At which share of N replaced by S does the lattice parameter a of SiGeN2O (P2_1) come to 5.43 Å, within 0.01 Å? This is answered with calculations using PBEsol in Quantum ESPRESSO. The choice is limited to 0, 8.33, 12.5 and 25 %, because runs were possible only at these settings.

The search begins at 25 %, and the result there is 5.59 Å. With the first run at the limit of the range and its value too high, only the settings on the far side were left to try. 12.5 % came next and gave 5.48 Å. A linear estimate based on the last two runs points to about 6.8 %. We therefore run at 8.33 %, the closest available setting, and obtain 5.43 Å. The difference from the target is within the tolerance, and the search was complete after three runs.